For WS2 (R3m), a lattice parameter c of 18.72 Å is targeted, with a tolerance of 0.02 Å. The pressure is varied, and each setting is calculated with optB88-vdW in CP2K. Only the settings 0, 0.5, 1 and 1.5 GPa are accessible in the calculations.

The first run, at 0.5 GPa, gives 18.56 Å. The value obtained so far was too low. It is known that pressure usually shortens the lattice parameters. The next run therefore used 0 GPa, on the side this points to. It gave 18.73 Å.

With this result, the target of 18.72 Å is met within the tolerance. The search is complete. Interpolation between the calculated points gives about 0.029 GPa for exactly 18.72 Å.